A search for a given elastic constant C11 among crystals of three elements

The goal is an elastic constant C11 of 227.2 GPa, within 20.0 GPa. There are 15 crystals of three elements to choose from, and each is calculated with SevenNet-0 in SevenNet 0.13.0 only when needed.

The table below lists the volume per atom of every candidate, taken from earlier calculations.

\begin{tabular}{lr}
\hline
candidate & volume per atom (Å³) \\
\hline
Co2PdSi6 (I4/mmm) & 13.96 \\
TiNiSb (half-Heusler) & 17.58 \\
HfWN (P31m) & 13.78 \\
WMo2N (P6\_3/mmc) & 13.25 \\
Ca3Ru2O7 (I4/mmm) & 12.66 \\
TiMoGe (R3m) & 17.98 \\
ScAlN2 (R-3m) & 10.03 \\
HfTiC2 (R3m) & 14.64 \\
Hf2CoCu (P4/mmm) & 16.16 \\
Na5CuSb2 (R-3m) & 26.42 \\
AlCu2Mo (F-43m) & 13.51 \\
CaLaBi (I4/mmm) & 33.62 \\
SrPbF4 (R-3m) & 17.33 \\
AlGa3O6 (R3) & 9.73 \\
HfTi2N3 (P-3m1) & 10.33 \\
\hline
\end{tabular}

Earlier results for crystals of three elements show that those with a larger volume per atom mostly have a lower elastic constant C11, and this guides the choice.

1. The first candidate is WMo2N, with an elastic constant C11 of 358.2 GPa.
2. Too high. A larger volume per atom is needed, so TiMoGe (17.98 Å³) is next, giving 153.5 GPa.
3. Drawing a straight line through the last two results gives a volume per atom of about 16.28 Å³. The closest remaining candidate is Hf2CoCu, at 16.16 Å³, which gives 185.3 GPa.
4. The last two results, joined by a straight line, point to a volume per atom of about 13.76 Å³. Of those left, HfWN with 13.78 Å³ is nearest. It yields 353.2 GPa.
5. Next, a linear estimate from the last two results gives a volume per atom of about 15.57 Å³, so HfTiC2 (14.64 Å³) is calculated. It gives 215.5 GPa.

This crystal matches the target of 227.2 GPa within the tolerance, so it is the one we were looking for.